### Searching crystals that contain silicon for a wanted effective hole mass

The search runs over 9 crystals that contain silicon. The target effective hole mass is 1.59 mₑ, within 0.07 mₑ. One candidate at a time gets a PBE calculation in VASP.

We start from what earlier calculations give us. That is the minimum direct gap of every candidate, listed below.

| candidate | structure | minimum direct gap (eV) |
|---|---|---|
| Si3Ge7 | Cm | 0.531 |
| SiP2O7 | P6_3/m | 5.768 |
| ZrSiSn2O8 | C2/m | 2.147 |
| SiGe3O8 | P2/m | 1.853 |
| SiPbB2O6 | R-3 | 4.658 |
| ZrHfSiGeO8 | Cm | 3.807 |
| Si9C | I-4 | 1.129 |
| BeCdSi2P4 | I-4 | 1.451 |
| Si11Ge | Pmm2 | 0.702 |

Earlier results for crystals that contain silicon show a trend. Those with a larger minimum direct gap mostly have a larger effective hole mass. We use this to guide the choice. First up is SiP2O7, which gives 1.88 mₑ. That is too high. So we want a crystal whose minimum direct gap is smaller. We take SiPbB2O6, with a minimum direct gap of 4.658 eV. It gives 1.57 mₑ. This meets 1.59 mₑ within the tolerance. So the search has found its crystal.